We search 12 crystals of three elements for a volume per atom of 13.435 Å³, allowing 0.600 Å³. The volume per atom of each candidate is computed separately with PBE in VASP 6.6.1.

The table below lists the mean atomic mass of each candidate, which is already known:

| candidate | structure | mean atomic mass (u) |
|---|---|---|
| KCoF3 | P4/mmm | 31.01 |
| GePb2S3 | P-3m1 | 97.20 |
| Ti3TlC | Pm-3m | 72.00 |
| In4Ni3Cu5 | P6_3/mmc | 79.42 |
| LaOF | P4/nmm | 57.97 |
| CoMo6Se8 | R-3 | 84.43 |
| Li2Fe3B2 | Pbam | 29.00 |
| Pd4Se7S | R3 | 84.21 |
| NbWO5 | Pmmm | 50.96 |
| Cd5Se3S2 | I-4m2 | 86.31 |
| Rb7CrAs4 | Pmn2_1 | 79.16 |
| Y3TiO6 | Cm | 41.06 |

Among crystals of three elements, a higher mean atomic mass has mostly gone with a larger volume per atom in earlier results, and the search uses this as a guide. The calculation for Pd4Se7S, the first candidate, yields a volume per atom of 20.181 Å³. Too high. The next choice is Ti3TlC, whose mean atomic mass of 72.00 u is lower, and its result is 15.454 Å³. Since the value is above the target, we turn to NbWO5, with a lower mean atomic mass of 50.96 u. It returns 13.771 Å³. This is within the tolerance, so this crystal is the one sought.